## Target band gap for ZrHf2TiO8 (P-4m2): scan of biaxial strain in the (001) plane

At which biaxial strain in the (001) plane does the band gap of ZrHf2TiO8 (P-4m2) reach 2.130 eV within 0.008 eV? Determined by calculations with PBE in CP2K 2026.2. Structures were relaxed beforehand with LDA. Calculations can be run at 0, +0.8, +1.6 and +2.4 % and at no other settings.

First run at 0 % gives 2.194 eV. +1.6 % is tried next, as the first run, made at the outermost setting, came out too high and left settings on one side only. Result: 2.076 eV. By a straight line through the last two runs, the target lies at about +0.87 %. Run at +0.8 %, the nearest available: 2.132 eV. That matches 2.130 eV within tolerance, and the search stops here, after three runs.